# Search among crystals that contain bromine for a target band gap

Among 10 crystals that contain bromine, one with a band gap of 1.42 eV, within 0.07 eV, is sought. The band gap is calculated for one candidate after another with PBEsol in PySCF 2.15.1. Prior to these calculations, the structures had been relaxed with r2SCAN. Each candidate is listed below with its mean atomic mass, known in advance.

| candidate | structure | mean atomic mass (u) |
|---|---|---|
| CsPbIBr2 | P4/mmm | 125.4 |
| CsSnI2Br | P4/mmm | 117.1 |
| CsPbBrCl2 | P4/mmm | 98.2 |
| CsAg2BrCl2 | Cmcm | 83.2 |
| K3MoBr6 | Fm-3m | 69.3 |
| Cs2WBr6 | Fm-3m | 103.2 |
| CsPbI2Br | P4/mmm | 134.8 |
| Cs2TeBr6 | Fm-3m | 97.0 |
| Cs3P2Br9 | P-3m1 | 84.3 |
| CsGeI2Br | P4/mmm | 107.8 |

Among crystals that contain bromine, a smaller band gap is mostly seen where the mean atomic mass is higher, according to earlier results. This guides the selection.

The first candidate is Cs3P2Br9, for which a band gap of 1.70 eV is obtained.

The value lies above the target. The next candidate, Cs2TeBr6, has a higher mean atomic mass (97.0 u) and yields 2.03 eV.

Contrary to the rule of thumb, Cs2TeBr6 gives a value further from the target, which shows that the mean atomic mass is not the only factor. The search goes on. Since the target has been exceeded, CsSnI2Br is chosen for its higher mean atomic mass of 117.1 u, and it gives 0.24 eV.

Linear estimation from the last two results gives a mean atomic mass of about 103.8 u. The nearest remaining candidate, Cs2WBr6 (103.2 u), is calculated and gives 0.00 eV.

The value obtained for Cs2WBr6 does not follow the expected tendency and moves away from the target. The mean atomic mass alone is thus not decisive, and the search proceeds. As the value is too low, CsPbBrCl2 is calculated next, its mean atomic mass being lower at 98.2 u. The result is 1.46 eV.

With this result, the search is concluded. This crystal meets the target.